At what share of As replaced by P does the longitudinal speed of sound of In2CdSnAs4 (I-42m) reach 4.652 km/s, to within 0.040 km/s? We answer this with calculations using PET-OMat-S in UPET. Calculations are possible at 0, 25, 50, 75 and 100 %, but not at any setting in between.

The first run, at 25 %, gives 4.015 km/s.
The result is below the target. To find which way to go, we make a second run at 50 %, which gives 4.187 km/s.
That moved the value the right way, though not far enough. Going further, to 100 %, gives 4.631 km/s.
The run at 100 % gives 4.631 km/s, close enough to 4.652 km/s. The search is complete after three runs.